This part concerns Ba3Ti2SnO9 (Cmmm). Using rigid-ion Morse calculations in LAMMPS, I search for the strain along [100] under uniaxial stress at which its uniaxial stress is 2.528 GPa, give or take 0.600 GPa. Runs are possible only at -2.4, -1.2, +1.2 and +2.4 %, so the answer has to come from these settings.

I started at -1.2 %, which gives -3.006 GPa.

The value so far was too low. Since more stretching needs more tensile stress, I moved to +1.2 %, on the side this points to, and obtained 2.806 GPa. This is within the tolerance, so I stopped the search after two runs.